The task is to find, among 10 crystals of space group I-42m, a crystal with a minimum direct gap of 0.667 eV, within 0.100 eV. Candidates are calculated one at a time with vdW-DF-cx in SIESTA. Earlier calculations give the following values of formation energy for the candidates.

```
candidate   formation energy (eV/atom)
K3TaO8                         −1.6785
Cs3TaO8                        −1.7337
Rb3TaO8                        −1.6885
Ca2GaCuTe4                     −0.6732
ZrZnCu2Se4                     −0.5402
TiZnCu2S4                      −0.9054
Zn2GaCuTe4                     −0.2280
TiZnCu2Se4                     −0.4949
Mg2GaCuTe4                     −0.4666
K3NbO8                         −1.6697
```

The choice of candidates follows a trend seen in earlier results for crystals of space group I-42m, where a higher formation energy mostly goes with a smaller minimum direct gap.

The search starts with Ca2GaCuTe4, which gives 0.869 eV. The value lies above the target, so ZrZnCu2Se4, whose formation energy is higher at −0.5402 eV/atom, is calculated next. It gives 0.811 eV. Too high. Moving to a higher formation energy, the next candidate is Mg2GaCuTe4 (−0.4666 eV/atom), with a result of 0.892 eV. The result for Mg2GaCuTe4 moved away from the target, contrary to the working rule, so the formation energy does not determine the outcome alone. The search continues. With the result too high, the search turns to a higher formation energy. Zn2GaCuTe4, with −0.2280 eV/atom, gives 0.666 eV. The search ends here, since this crystal meets the target within the tolerance.